Tuning the minimum direct gap of Al2InSbAs2 (Imm2) by strain along [001] under uniaxial stress

We look for the strain along [001] under uniaxial stress that brings the minimum direct gap of Al2InSbAs2 (Imm2) to 0.498 eV, to within 0.006 eV, with PBEsol calculations run in GPAW. The calculations use structures relaxed previously with r2SCAN. You can run the calculation at -3, -2, -1 and 0 %, but at no other setting.

We start at 0 % and obtain 0.408 eV. Since the first run, at an extreme setting, came out too low, the search can only move in one direction. -2 % is next and yields 0.480 eV. Right direction, too small a step. The next run is further on, at -3 %, and gives 0.509 eV. No setting reaches the target 0.498 eV within the tolerance. The target lies between the results for the neighbouring settings -3 % and -2 %, and the closer one is -3 % with 0.509 eV. Linear interpolation puts the target at about -2.6 %.